To find a crystal among 9 crystals of space group P3m1 with a maximum zone-centre phonon frequency without LO shift of 542 cm⁻¹ (within 20 cm⁻¹), I calculated candidates one at a time using PET-MAD-S 1.6 in UPET.

Below is the mean atomic mass of each candidate, which is known in advance.

```
candidate,mean atomic mass (u)
Mg5HgTe4Se2,82.5
ScAlIn4N6,51.3
NbSi2Ge2C,51.1
HfTiNbN3,60.2
In3P2N,70.1
LaScAlN3,42.1
Cd2HgSeS2,94.8
GaIn2As2P,80.0
Hg2PCl,116.9
```

To pick the next candidate, it helps that earlier results for crystals of space group P3m1 show the maximum zone-centre phonon frequency without LO shift mostly falling as the mean atomic mass rises: a higher mean atomic mass tends to mean a lower maximum zone-centre phonon frequency without LO shift.

Starting with GaIn2As2P, the result is 347 cm⁻¹. With the last result too low, ScAlIn4N6 follows (mean atomic mass 51.3 u, which is lower), and it gives 760 cm⁻¹. From a linear estimate, the target should be near a mean atomic mass of 66.4 u. Among the remaining crystals, In3P2N (70.1 u) is closest and gives 516 cm⁻¹. The last two results, joined by a straight line, reach the target at a mean atomic mass of about 68.1 u. So next is HfTiNbN3, with 60.2 u, giving 551 cm⁻¹. This crystal matches 542 cm⁻¹ within tolerance, which ends the search.